Which of 15 crystals that contain zirconium reaches a linear thermal expansion coefficient at 300 K of 9.9 ×10⁻⁶/K, within 0.2 ×10⁻⁶/K? To answer this, the linear thermal expansion coefficient at 300 K is computed with PET-OMAD-S in UPET for one candidate at a time. The table below lists the shear modulus of each candidate, as known from earlier calculations.

| candidate | structure | shear modulus (GPa) |
|---|---|---|
| ZrHf3C4 | Pm-3m | 152.9 |
| ZrTaN2 | P-3m1 | 164.1 |
| Zr3InN4 | Pm-3m | 115.5 |
| ZrTaCN | P4/mmm | 140.4 |
| ScZrRu2 | P4/mmm | 71.3 |
| ZrFe2Si2 | I4/mmm | 83.1 |
| ZrInAu2 | Heusler | 25.0 |
| ZrTa3C4 | Pm-3m | 157.5 |
| ScZrNi4Si4 | Cmmm | 64.3 |
| ZrZn | CsCl type | 34.3 |
| ZrTa2B6 | R-3m | 195.8 |
| ZrHfNi4Si4 | Cmmm | 65.2 |
| ScZrN2 | P4/mmm | 168.0 |
| ZrPtSi | half-Heusler | 58.7 |
| ZrHf2C3 | P-3m1 | 154.2 |

For crystals that contain zirconium, a higher shear modulus has mostly been found together with a smaller linear thermal expansion coefficient at 300 K in earlier results. The search uses this to decide which candidate to calculate next.

1. Starting the search, ZrTa2B6 is calculated first and gives 6.4 ×10⁻⁶/K.
2. The result falls short of the target, so the search moves to Zr3InN4, whose shear modulus of 115.5 GPa is lower. It gives 7.2 ×10⁻⁶/K.
3. Since the result lies below the target, a crystal with a lower shear modulus is taken next: ZrPtSi, at 58.7 GPa, which gives 6.4 ×10⁻⁶/K.
4. Here the rule of thumb fails: ZrPtSi moves the result away from the target, showing that the shear modulus alone does not determine it. The workflow continues with another candidate. With the last result too low, ZrInAu2 is chosen next for its lower shear modulus of 25.0 GPa. Its calculation gives 14.3 ×10⁻⁶/K.
5. From the last two points, a linear estimate suggests a shear modulus of roughly 43.8 GPa. The candidate nearest to this is ZrZn, with 34.3 GPa, and its result is 10.0 ×10⁻⁶/K.

This crystal satisfies the target within the tolerance, which ends the search after five runs.